The question is at which pressure the density of Mg4ZnCdO6 (P2/m) reaches 5.56 g/cm³, within 0.02 g/cm³. It is answered by PBEsol calculations in VASP 6.6.1. Runs can be performed at the following settings only: 0, 4, 8, 12 and 16 GPa.

First, 0 GPa is tried. This gives 5.10 g/cm³.

It is known that pressure raises the density. With the current value too low, the search was therefore moved to 4 GPa, which gave 5.22 g/cm³.

A straight line through the last two runs reaches the target at about 15.3 GPa. The nearest available setting, 16 GPa, gives 5.55 g/cm³.

With this, the target of 5.56 g/cm³ is met within the tolerance, and the search is ended.